This search aims to find the share of Te replaced by Se at which Te (Pm-3m) attains a volume per atom of 24.252 Å³, to within 0.500 Å³, using PBEsol calculations in VASP. Only the settings 0, 37.5, 50, 75 and 100 % were available for the calculations, and any answer must be drawn from them.

We begin at 50 %, which yields 26.421 Å³. This is too high, and a single run does not show which way to go, so a second run is made at 100 %. It gives 21.636 Å³.

Drawing a straight line through the last two results places the target near 73 %. The run at 75 %, the nearest possible setting, gives 23.915 Å³. This lies within the tolerance, so the search ends here.